Calculations with PBEsol, performed in GPAW, are used to find the pressure at which CsPb2Cl5 (I4/mcm) has a lattice parameter c of 13.80 Å, allowing a deviation of 0.06 Å. Calculations are available only at the settings 0, 1, 2 and 3 GPa.

Starting at 0 GPa, the calculation produces 14.76 Å. It is established that pressure usually shortens the lattice parameters. Since the value so far is too high, the search moved to 2 GPa, where the calculation gave 13.77 Å. This is close enough to the target of 13.80 Å, and the search stops. If the results are interpolated, the setting that gives exactly 13.80 Å is about 1.94 GPa.